Screening films with (110) faces for a target ionisation energy

This entry searches 8 films with (110) faces for one with an ionisation energy of 8.072 eV, within 0.100 eV. Each candidate is calculated in turn with PBEsol in GPAW with local orbitals. All calculations start from structures that had already been relaxed with r2SCAN.

For each candidate, the band gap is known from earlier calculations:

```json
[
  {"candidate": "SiO2(110)", "crystal structure": "C222_1", "film": "4.4 Å", "band gap (eV)": 6.08},
  {"candidate": "SiGe(110)", "crystal structure": "zinc blende", "film": "11.7 Å, H-capped", "band gap (eV)": 0.98},
  {"candidate": "Ta2O5(110)", "crystal structure": "C2/c", "film": "9.1 Å", "band gap (eV)": 2.89},
  {"candidate": "MgGeP2(110)", "crystal structure": "I-42d", "film": "6.1 Å", "band gap (eV)": 0.53},
  {"candidate": "Ba2YNbO6(110)", "crystal structure": "Fm-3m", "film": "9.0 Å", "band gap (eV)": 2.21},
  {"candidate": "SnPbTe2(110)", "crystal structure": "P4/mmm", "film": "9.5 Å", "band gap (eV)": 0.40},
  {"candidate": "CdGeP2(110)", "crystal structure": "I-42d", "film": "6.1 Å", "band gap (eV)": 0.63},
  {"candidate": "BAs(110)", "crystal structure": "zinc blende", "film": "11.8 Å", "band gap (eV)": 0.18}
]
```

The choice here is guided by earlier results for films with (110) faces, where a larger band gap has mostly come with a higher ionisation energy.

Starting with Ta2O5(110), the calculation gives 6.710 eV. The value falls short, so the search turns to SiO2(110), whose band gap is larger at 6.08 eV. Its result is 8.117 eV. So this is the crystal in question, and the search stops after two runs.